Out of 10 crystals of space group R3m, we want the one with a mean nearest-neighbour distance of 2.5243 Å, within 0.0200 Å. Candidates are calculated in turn with PBEsol, using VASP 6.6.1.

For all candidates the mean atomic mass is known in advance:

| candidate | mean atomic mass (u) |
|---|---|
| AgGaS2 | 60.43 |
| Ga2CdO4 | 45.12 |
| Be3CdSe2S2 | 45.19 |
| LaH3C3O6 | 21.07 |
| Ga3In2N5 | 50.88 |
| HfTiCN | 63.09 |
| ZrHfNO | 74.93 |
| AlIn3As3P | 78.40 |
| B5Sb2P3 | 39.05 |
| KLaBrN | 67.98 |

We can use what is known for crystals of space group R3m. In earlier results, those with a higher mean atomic mass mostly had a larger mean nearest-neighbour distance, so that is how we pick. The first calculation, for ZrHfNO, gives a mean nearest-neighbour distance of 2.2160 Å. Too low. We move to a higher mean atomic mass and take AlIn3As3P, with 78.40 u, which gives 2.5273 Å. So this crystal is the one we were looking for.